Goal: find, among 11 films that contain platinum, a crystal whose maximum atomic spin moment is 2.881 μB within 0.090 μB. Calculations use PBE in GPAW, one candidate at a time. Relaxation of the structures was done separately, with PBEsol, ahead of these runs.

Known densities of states near the Fermi level of the candidates, taken from earlier calculations:

| candidate | crystal structure | film | DOS within 0.2 eV of the Fermi level (states/eV per atom) |
|---|---|---|---|
| NiPt2(0001) | – | 13 Å, Pt at the surface | 1.46 |
| Fe9Pt5Ru6(111) | – | 11 Å, Ru at the surface | 1.34 |
| Ti2Co3Pt(110) | – | 12 Å, Pt at the surface | 0.81 |
| Ni2Pt(110) | – | 7 Å, Pt at the surface | 1.67 |
| CoPt(111) | – | 8 Å, Pt at the surface | 0.90 |
| Fe3NiPt(001) | – | 13 Å, Pt at the surface | 0.84 |
| FeCo2Pt(001) | – | 9 Å, Fe at the surface | 0.97 |
| FeNiPt2(110) | – | 8 Å, Ni at the surface | 0.85 |
| CrPtTe2(11-20) | P-3m1 | 8.4 Å | 0.70 |
| PdPt3Ru(100) | – | 8 Å, Ru at the surface | 1.52 |
| FePt(110) | – | 8 Å, Fe at the surface | 1.09 |

Guiding the choice: in earlier results for films that contain platinum, those with a higher density of states near the Fermi level mostly had a smaller maximum atomic spin moment.

For PdPt3Ru(100), the first candidate, the calculated maximum atomic spin moment is 0.876 μB.

Below target, so the next pick is Ti2Co3Pt(110), whose density of states near the Fermi level, 0.81 states/eV per atom, is lower. Result: 1.326 μB.

The result lies below the target, so the search moves to a lower density of states near the Fermi level. CrPtTe2(11-20), at 0.70 states/eV per atom, gives 2.909 μB.

This is the crystal we were looking for, so the search stops here.